Runs with PBEsol in SIESTA are to find the biaxial strain in its plane at which the band gap of ZrTiSnSe6 (single layer) is 0.210 eV, within 0.010 eV. Before these runs, each structure was relaxed with r2SCAN. The settings are limited to -1.2, 0, +1.2 and +2.4 %.

The first setting, +1.2 %, gives 0.366 eV. Too high, and the direction is not yet known, so a second run at 0 %: 0.289 eV. A straight line through the last two results points to about −1.2 %. −1.2 % is the nearest setting and gives 0.203 eV. This lies within tolerance. No further runs are needed.